**KCl (rock salt) and isotropic strain: a step-by-step search for a wanted band gap**

In this example we want to find the isotropic strain at which the band gap of KCl (rock salt) comes to 5.62 eV, within 0.03 eV. We answer this with calculations using PBEsol in the unnamed plane-wave code. Only -5.54, -5.5, -4.84, -2.25, 0 and +4.2 % are available as settings for the runs, and any answer must be chosen from among them.

At -2.25 %, the starting point of the search, the result is 5.33 eV. This is too low, but from a single run we cannot yet tell which way to go, so we make a second run at -5.5 %. It gives 5.72 eV. A straight line through the last two runs reaches the target at about -4.667 %. The nearest setting available is -4.84 %, and it gives 5.64 eV. This is close enough to 5.62 eV to count as a match, so no further runs are needed. In total we made three runs.